The task for Ge2P2Te (single layer) is to find the biaxial strain in its plane that brings its film height to 7.696 Å, within 0.007 Å, using PW91 calculations in VASP. We can run at -2.4, -1.2, 0, +1.2 and +2.4 %, with nothing in between.

The search starts at -2.4 %, which gives 7.836 Å. With the starting run at the edge of the range and its value too high, all remaining candidates lie on one side. Result for 0 %: 7.763 Å.

Drawing a straight line through the two latest results puts the target at about +2.2 %, so +2.4 % is used as the nearest available setting. Result: 7.691 Å. That is within tolerance, so the search stops here.